For WMoS4 (Pmma), the number of layers is adjusted until the band gap comes to 0.92 eV, within 0.02 eV. The band gap is calculated with PBE+D3(BJ) in GPAW 26.7.0. Runs are available only at 1, 2, 3 and 4 layers.

The search starts at 2 layers. The result is 1.18 eV.

The value is above the target. The direction is not yet known. A second run at 4 layers gives 0.93 eV.

This value lies close enough to the target of 0.92 eV. The search is complete.